For KLaO2 (R-3m), the lattice parameter c is to be brought to 17.966 Å, within 0.050 Å, by varying the pressure. Calculations with PET-MAD-S 1.6 in UPET supply the values. Only the settings 0, 2.5, 5 and 7.5 GPa can be computed.

At 0 GPa, the starting point, the result is 18.670 Å.

The current result is too high, and pressure usually shortens the lattice parameters. This points to 5 GPa as the next setting. The run there gives 17.959 Å. This is within the tolerance, and the search ends.